The aim is to find the strain along [001] under uniaxial stress at which AlIn5P6 (Cm) has a minimum direct gap of 1.409 eV, to within 0.007 eV. I use r2SCAN+D3(BJ) in VASP. Structures had been relaxed with r2SCAN prior to these runs. The settings I can compute are limited to -1.5, 0, +1.5 and +3 %.

I start at 0 % and obtain 1.390 eV. The value is below the target. To find the direction, I run a second point at +1.5 %, which gives 1.325 eV. The value moved away from the target, so I go the other way, to -1.5 %. It gives 1.426 eV. I found no setting that works. The target of 1.409 eV lies between the results for -1.5 % and 0 %, which are neighbours in the list, yet both miss the tolerance. Closest: -1.5 %, with 1.426 eV. Linear interpolation puts the target near -0.8 %.